Target: a shortest interatomic distance of 2.094 Å (within 0.001 Å) for BeS (zinc blende). The uniaxial strain along z is varied and each setting is calculated with PBE in the unnamed plane-wave code. The answer is limited to the computed settings, which are -3, -2.5, -2, -1.5, -1, -0.5, 0, +0.5, +1, +1.5 and +2.5 %.

First run: 0 %, giving 2.111 Å. The last result is too high. As stretching a crystal usually moves its atoms apart, the next candidate is -2.5 %, whose run gives 2.094 Å. This is within the tolerance of the target, and the search ends after two runs.